Calculations with PBE in VASP 6.6.1 are used to determine the biaxial strain in the (001) plane at which the minimum direct gap of LaNbSi2O8 (I-4m2) equals 2.177 eV, within 0.009 eV. The settings at which a calculation may be performed are restricted to 0, +0.75, +1.5 and +2.25 %.

A first run is made at +0.75 %, and a value of 2.296 eV is obtained. A value above the target is obtained, and a second point is needed to see the trend. At +1.5 %, the result is 2.236 eV. The linear estimate from the last two runs is about +2.24 %. Since +2.25 % is the nearest available setting, it is chosen, and it gives 2.175 eV. The result agrees with the target within the tolerance, so the search is stopped after three runs.